### A search of crystals of space group Cm that contain sulfur for a given effective hole mass

Target: an effective hole mass of 0.754 mₑ, within 0.020 mₑ, among 12 crystals of space group Cm that contain sulfur. Method: rev-vdW-DF2 in VASP, one candidate per run. The following values of band gap come from earlier calculations on the candidates.

```
candidate,band gap (eV)
In4Se3S,0.3
Ga3In5S8,0.8
HfPtSnS6,1.1
W2SeS3,1.0
GaInS2,1.3
GaIn3Se3S,0.3
Ga8Te2Se3S3,0.7
Hf2Se3S,0.4
Al4Se3S,1.2
Ga4Se3S,0.8
Mo4Te4Se3S,0.5
GaIn3S4,0.7
```

For crystals of space group Cm that contain sulfur, earlier results suggest that the band gap and the effective hole mass mostly rise together. Candidates with a larger band gap are therefore expected to have a larger effective hole mass.

1. The first run is for GaIn3Se3S and gives 0.197 mₑ.
2. Because the last result falls short of the target, Ga8Te2Se3S3 is taken next for its larger band gap of 0.7 eV. Its result is 0.277 mₑ.
3. The value is too low. We move to a larger band gap and take W2SeS3 (1.0 eV), which gives 0.746 mₑ.

The deviation is within the tolerance. The crystal sought has therefore been found after three runs.